The question here concerns Al5NiCuPt2 (P3m1): what pressure brings its mean nearest-neighbour distance to 2.4952 Å, give or take 0.0020 Å? Calculations with RPBE, carried out in SIESTA, provide the answer. The settings available for the runs are limited to 0, 1.5, 3 and 4.5 GPa.

At 0 GPa, the initial run gives a value of 2.5086 Å. The result up to this point is too high. It is known that pressure usually brings the atoms closer together, so the setting has to be shifted accordingly, and with 1.5 GPa the calculation gives 2.4961 Å. The result is close enough to the target value of 2.4952 Å to fall within the tolerance, and the search is complete after two runs.